### Searching crystals that contain indium for a chosen maximum zone-centre phonon frequency without LO shift

Among 13 crystals that contain indium, which has a maximum zone-centre phonon frequency without LO shift of 318.8 cm⁻¹? We accept a deviation of 10.0 cm⁻¹. The maximum zone-centre phonon frequency without LO shift comes from GFN1-xTB calculations in tblite, one candidate at a time.

The volume per atom of every candidate is known from earlier calculations. The table lists them.

| candidate | structure | volume per atom (Å³) |
|---|---|---|
| Ga3InSbN3 | Pmm2 | 15.9 |
| In4SbAsP2 | I-42m | 28.6 |
| In4As3P | Pc | 27.7 |
| In6SbAs3P2 | P3m1 | 28.4 |
| AlInAsP | R3m | 23.7 |
| GaIn5SbP5 | Pmm2 | 26.7 |
| In4AsP3 | Cm | 26.9 |
| In5B2As3P4 | R3m | 22.9 |
| Ga3In3AsP5 | P3m1 | 24.4 |
| AlIn5P6 | P-4m2 | 25.6 |
| InB5As3N3 | Cm | 11.8 |
| Al3GaInP5 | R3m | 22.6 |
| In6SbAs3P2 | Cm | 28.4 |

Among crystals that contain indium, those with a larger volume per atom mostly have a lower maximum zone-centre phonon frequency without LO shift, according to earlier results. The search follows this. The first calculation, for In4AsP3, gives a maximum zone-centre phonon frequency without LO shift of 341.5 cm⁻¹. The result exceeds the target, so a larger volume per atom is needed. In4As3P has 27.7 Å³ and gives 329.3 cm⁻¹. The value is too high. Next comes In6SbAs3P2 (Cm), whose volume per atom is larger, at 28.4 Å³. It gives 336.3 cm⁻¹. The result for In6SbAs3P2 (Cm) went the wrong way. The volume per atom does not fully control the result. The search continues. We need to come down, so we choose In4SbAsP2, whose volume per atom is larger, at 28.6 Å³. This gives 321.6 cm⁻¹. This is the crystal we looked for.